# Selection among crystals of space group P-6m2 by band gap

A crystal is sought among 9 crystals of space group P-6m2 whose band gap lies within 0.050 eV of 0.551 eV. The candidates are calculated in turn with RPBE+D3, run in GPAW 26.7.0. All calculations used structures previously relaxed with PBE+D3(BJ).

The mean atomic mass of each candidate is known beforehand. The values are:

| candidate | mean atomic mass (u) |
|---|---|
| AlGa5N6 | 38.3 |
| InBAsN | 53.6 |
| GaInSe2 | 85.6 |
| AlB5N6 | 13.8 |
| AlBAsN | 31.7 |
| GaInTe2 | 109.9 |
| AlIn5N6 | 57.1 |
| GaBAsN | 42.4 |
| GaInS2 | 62.2 |

For crystals of space group P-6m2, earlier results suggest that a higher mean atomic mass usually comes with a smaller band gap, so the choice follows that trend.

For AlBAsN, chosen first, the result is 0.619 eV. A candidate with a higher mean atomic mass should bring the value down. The next one is AlGa5N6, whose mean atomic mass is 38.3 u, and it gives 1.568 eV. The result for AlGa5N6 departs from the expected trend and takes the value away from the target, so the mean atomic mass cannot be all that matters. The search continues. A candidate with a higher mean atomic mass should bring the value down. The next one is GaInSe2, whose mean atomic mass is 85.6 u, and it gives 0.559 eV. Its result lies within the tolerance, so this is the crystal that was looked for.